### Matching a wanted band gap among crystals of 5 elements

We look among 9 crystals of 5 elements for a band gap of 3.3 eV, within 0.2 eV. The band gap is computed for a single candidate at a time, using PBEsol in GPAW. The crystal structures were relaxed beforehand with a different method, PBE.

The mean atomic mass of every candidate is already known. The table lists it.

| candidate | structure | mean atomic mass (u) |
|---|---|---|
| SrCaTiSnO6 | I-4 | 39.0 |
| Sn2Pb2TeSeS2 | Pm | 115.3 |
| TiSi2GeN4O2 | P1 | 26.5 |
| Ba2SrHf4SnO12 | I4/mmm | 69.3 |
| Li2Hg2Sn2Sb3As | Fmm2 | 109.3 |
| HfSiGe2N4O2 | P1 | 44.0 |
| BaCNClO | P2_1/m | 43.0 |
| Sc3ZrHf2FeTe2 | Amm2 | 99.3 |
| LaYAlGaO6 | R3 | 42.1 |

Earlier results for crystals of 5 elements show a pattern. Those with a higher mean atomic mass mostly have a smaller band gap. This guides the choice of the next candidate.

The search begins with LaYAlGaO6. The calculation gives 4.5 eV. The result is above the target. We turn to a crystal with a higher mean atomic mass: Ba2SrHf4SnO12, at 69.3 u. Its result is 3.4 eV. The result is within the tolerance of the target value. This crystal is the answer.